To identify which of 8 crystals of space group Pnma reaches an effective hole mass of 0.60 mₑ, within 0.10 mₑ, the candidates are calculated in turn with LDA in VASP. The crystal structures had been relaxed beforehand with r2SCAN+D3(BJ). Earlier calculations give the following values of the minimum direct gap for the candidates.

| candidate | minimum direct gap (eV) |
|---|---|
| BiSCl | 1.8 |
| BiSeI | 1.4 |
| CO2 | 6.5 |
| BiIO | 2.0 |
| H9C14I | 2.5 |
| CS2 | 2.9 |
| Se2C | 2.2 |
| Te2C | 1.0 |

Earlier results for crystals of space group Pnma indicate that a larger minimum direct gap mostly comes with a larger effective hole mass, and the candidates are chosen with this in mind. As the first candidate, Se2C is calculated, and its effective hole mass comes out as 1.10 mₑ. Too high a value is obtained, so the search moves to a smaller minimum direct gap. For BiSeI, with 1.4 eV, the result is 0.91 mₑ. This is too high, so a crystal with a smaller minimum direct gap is taken next: Te2C, with 1.0 eV. It gives 0.60 mₑ. This crystal is therefore the one sought, and the search is ended.